Runs with r2SCAN in VASP are used to find the share of Ba replaced by Sr at which Ba2CaMoO6 (Fm-3m) has a lattice parameter a of 8.37 Å, to within 0.01 Å. Calculations are available only at the following settings: 0, 25, 50, 75 and 100 %.

Starting at 100 %, the result is 8.27 Å. With the first value too low at an end of the available range, all remaining settings lie on one side of it. Next comes 75 %, at which the result is 8.30 Å. A linear estimate based on the last two runs gives about 17 %. Taking the nearest available setting, 25 %, the result is 8.37 Å. That is close enough to 8.37 Å, and no further runs are made. In total three runs were needed.